HfVSe4 (P2/m): which biaxial strain in the (100) plane gives a mean nearest-neighbour distance of 2.5446 Å, to within 0.0009 Å? Calculations with PBE+D3(BJ) in VASP should answer this. Possible settings for the runs: -1.5, -0.75, 0, +0.75 and +1.5 % only.

First run at +0.75 %: 2.5538 Å.
As the value is too high and stretching a crystal usually moves its atoms apart, the search moves to -0.75 %. This gives 2.5447 Å.
Inside the tolerance, so search finished. Total: two runs.